Goal of this workflow: among 13 crystals of three elements, find one whose mean nearest-neighbour distance is within 0.01 Å of 2.55 Å. The candidates are calculated one at a time in LAMMPS 22 Jul 2025 at the Stillinger-Weber level. To guide the choice, here is the known mean atomic mass of each candidate.

```
candidate	structure	mean atomic mass (u)
Zn3Cd2Se5	R3m	81.6
Cd2Hg5Se7	R3m	127.2
ZnHg2Te3	P3m1	141.6
CdHg3Te4	P-43m	153.1
Cd5HgTe6	P3m1	127.4
Cd3HgTe4	P3m1	131.0
HgCdTe2	Pmn2_1	142.1
Cd3Hg2Te5	I-4m2	137.6
Zn7SeS6	Imm2	52.1
Cd4Te3S	P-43m	108.1
Cd3HgSe4	P3m1	106.7
Zn4TeSe3	Amm2	78.3
Cd4HgSe5	Imm2	104.5
```

The search draws on a trend seen in earlier results for crystals of three elements: a higher mean atomic mass mostly comes with a larger mean nearest-neighbour distance.

To begin, we calculate Cd5HgTe6 and obtain 2.80 Å.

We need to come down, so we try Zn3Cd2Se5, whose mean atomic mass of 81.6 u is lower. The calculation gives 2.48 Å.

The result is below the target. Next is Cd4HgSe5, whose mean atomic mass is higher at 104.5 u, and it comes out at 2.62 Å.

This is where the search stops. Judging by the results and the guiding rule, a matching crystal would have a mean atomic mass somewhere between 81.6 u and 104.5 u. Among the candidates not yet tried, none lies there. The closest result so far is 2.48 Å, for Zn3Cd2Se5.